**Finding the strain along [001] under uniaxial stress that gives Al3Fe5 (Cmmm) the wanted volume per atom**

To find out at which strain along [001] under uniaxial stress the volume per atom of Al3Fe5 (Cmmm) equals 10.749 Å³ within 0.008 Å³, a series of LDA runs was made in the unnamed plane-wave code. The available runs cover -1.5, -0.75, 0, +0.75 and +1.5 %, and nothing in between or beyond.

The search begins at 0 %, with a result of 10.787 Å³.

So far the result is too high. We know that stretching a crystal usually gives it more volume, so the search moves to −0.75 %. That run gives 10.747 Å³.

That is within the tolerance, so the search stops here.

Between the runs, an interpolated estimate for exactly 10.749 Å³ is about −0.712 %.